The biaxial strain in the (100) plane is adjusted until the volume per atom of Sn4PbTe5 (I4/mmm) lies within 0.090 Å³ of 34.144 Å³. Each run uses PET-MAD-S 1.6 as implemented in UPET 0.3.1. The available runs cover the settings 0, +1, +2 and +3 %. No other setting can be run.

The first run, at +3 %, gives 34.373 Å³. The last result was too high. The correction follows from the fact that stretching a crystal usually gives it more volume. The next run was made at +2 %. This gave 33.947 Å³. The target of 34.144 Å³ is not reached within the tolerance by any available setting. It lies between the results for +2 % and +3 %, which are neighbours in the range. The result for +2 % is nearer, at 33.947 Å³. A linear estimate puts the target at about +2.5 %.